Searching sheets that contain rhenium for a target energy above the bulk

Which of 13 sheets that contain rhenium reaches an energy above the bulk of 0.389 J/m² within 0.007 J/m²? I address this with rev-vdW-DF2 calculations in VASP 6.6.1, one candidate after another. The table gives the mean nearest-neighbour distance of every candidate, as obtained in earlier calculations.

| candidate | form | mean nearest-neighbour distance (Å) |
|---|---|---|
| ReWO6 | single layer | 1.82 |
| Ag2ReCl6 | single layer | 2.44 |
| ReMoSe4 | single layer | 2.52 |
| ReWMoS6 | 2 layers | 2.40 |
| ReSnS4 | 2 layers | 2.32 |
| ReW2S6 | single layer | 2.41 |
| LiAgReI6 | single layer | 2.79 |
| ReWS4 | single layer | 2.40 |
| ReWMo2S8 | 2 layers | 2.41 |
| Cu2ReBr6 | 2 layers | 2.39 |
| Na2ReI6 | 2 layers | 2.84 |
| ReMoS4 | 2 layers | 2.39 |
| ReMo2Se3S3 | single layer | 2.44 |

In earlier results for sheets that contain rhenium, candidates with a larger mean nearest-neighbour distance mostly showed a lower energy above the bulk. I choose the next candidate accordingly. For the first candidate, ReMo2Se3S3, the calculation gives 0.400 J/m². The result exceeds the target. I therefore choose LiAgReI6, whose mean nearest-neighbour distance is larger at 2.79 Å, and obtain 0.239 J/m². The value lies below the target, so I select ReMoSe4, with a smaller mean nearest-neighbour distance of 2.52 Å. I find 0.388 J/m². The value agrees with 0.389 J/m² within the tolerance, so this crystal is the answer to the search.